# SiC2 (P-3m1): maximum zone-centre phonon frequency without LO shift against biaxial strain in the (0001) plane

Question: at which biaxial strain in the (0001) plane does the maximum zone-centre phonon frequency without LO shift of SiC2 (P-3m1) reach 1352.4 cm⁻¹, within 60.0 cm⁻¹? Calculations with Tersoff in LAMMPS answer it. Runs are possible only at -1, -0.5, 0, +0.5 and +1 %.

Starting at 0 % gives 2277.1 cm⁻¹.

The result is too high. To find the direction, a second run is made at -1 %, which gives 1337.5 cm⁻¹.

This is within tolerance of the target, so the search ends.